Problem: for LiF (rock salt), which strain along [001] under uniaxial stress brings the band gap to 13.23 eV within 0.01 eV? Each trial is a G0W0@PBE calculation in ABINIT. All crystal structures had first been relaxed with PBE. The search is restricted to -1, -0.5, 0, +0.5 and +1 %, since no other settings can be run.

At −0.5 %, the first run gives 13.31 eV. This is too high, and one run cannot show which way to go, so a second run is made at +0.5 %. It gives 13.27 eV.

By a straight line through the last two runs, the target lies at about +1.50 %. Running +1 %, the closest available, yields 13.23 eV. This lies within the tolerance, so the search ends after three runs.